Identification of a crystal with a target effective electron mass among crystals of three elements

Calculations with r2SCAN in VASP 6.6.1 are used to search 14 crystals of three elements for one with an effective electron mass of 0.173 mₑ, within 0.030 mₑ. Only one candidate is calculated at a time. The geometries were taken from an earlier relaxation carried out with r2SCAN+rVV10.

Earlier calculations give the minimum direct gap of the candidates, which is tabulated below.

```
candidate,structure,minimum direct gap (eV)
Ge3PbTe4,Pm,0.8
Lu2Ge2O5,P-3m1,1.0
B2PN,Amm2,1.2
HgPbS2,P3m1,1.2
SiSnC2,P-6m2,0.9
Ge2Bi2Te5,P-3m1,0.8
Pb3SO6,Cmcm,3.1
Ge3Te2Se,P3m1,0.7
MoTe4Br,P-1,1.0
Sn2OF2,C2/m,2.7
Ge3Sn5O8,P4mm,0.9
Sc2TeSe2,R3m,1.4
GeSnS3,P2_1/c,1.9
Ge2Bi2Se5,P-3m1,0.6
```

Earlier results for crystals of three elements show a tendency for a larger minimum direct gap to go with a larger effective electron mass, and this tendency guides the search.

For HgPbS2, taken first, the effective electron mass comes out as 0.216 mₑ.

A value above the target calls for a crystal with a smaller minimum direct gap. The choice falls on Lu2Ge2O5 (1.0 eV), which yields 0.382 mₑ.

The outcome for Lu2Ge2O5 moves away from the target, so the minimum direct gap is seen to be an imperfect guide. The search is continued with the remaining candidates. Since the result exceeds the target, the next candidate should have a smaller minimum direct gap. Ge3Te2Se is chosen (0.7 eV), and 0.211 mₑ is obtained.

If the last two results are joined by a straight line, the target corresponds to a minimum direct gap of roughly 0.6 eV. Among those not yet calculated, Ge2Bi2Se5 (0.6 eV) is nearest, and the result is 0.171 mₑ.

This crystal is therefore the one sought, and the search is ended.